It is to be determined at which pressure a band gap of 6.569 eV ± 0.010 eV is obtained for Li4GeCO6 (C2). HSE06@PBE calculations are run in GPAW for this. Prior to these calculations, the structures were relaxed with r2SCAN. No settings other than 0, 4, 8, 12 and 16 GPa are accessible for the runs.

The first run is made at 0 GPa, and 6.338 eV is obtained.

Too low a value was returned by the first run, made at an extreme setting. This left settings on a single side, of which 8 GPa was taken next. It gave 6.474 eV.

The linear estimate from the last two runs is about 13.6 GPa. At 12 GPa, the closest setting available, 6.524 eV is obtained.

From a straight line through the last two results, the target is expected near 15.6 GPa. The run is made at 16 GPa and gives 6.567 eV.

With this, the target of 6.569 eV is met within the tolerance, and the search is ended.

For reference, all runs are collected below in the order in which they were made.

```json
[
  {"pressure (GPa)": 0, "band gap (eV)": 6.338},
  {"pressure (GPa)": 8, "band gap (eV)": 6.474},
  {"pressure (GPa)": 12, "band gap (eV)": 6.524},
  {"pressure (GPa)": 16, "band gap (eV)": 6.567}
]
```